The search covers 12 crystals that contain nitrogen, looking for a band gap of 1.1 eV within 0.2 eV, and each candidate is calculated individually with r2SCAN in the unnamed code.

The mean atomic mass, known beforehand for all candidates, is given in the table below.

```
candidate,structure,mean atomic mass (u)
HgC2S2N2,C2/m,45.2
ScAl3N4,Cm,22.7
GaN,P3m1,41.9
LaN,rock salt,76.5
BN,P-6m2,12.4
NaFeN,P6_3mc,30.9
La3AlN4,Pm,62.5
Sr2TaNO3,Immm,59.7
Hf2N,rutile,123.7
Mg3MoN4,Pmn2_1,28.1
BiN3,Fm-3m,62.8
Si3Ge3N8,P-6,29.6
```

The choice of candidates is guided by earlier results for crystals that contain nitrogen, in which a higher mean atomic mass has mostly gone together with a smaller band gap.

Starting with Hf2N, the calculation gives 0.0 eV. The result is too low, so a crystal whose mean atomic mass is lower comes next. That is LaN (76.5 u), which gives 0.2 eV. As the result lies below the target, the search continues with La3AlN4, where the mean atomic mass is lower at 62.5 u, and obtains 1.0 eV. So La3AlN4 is the answer, giving 1.0 eV, and the search needed three runs.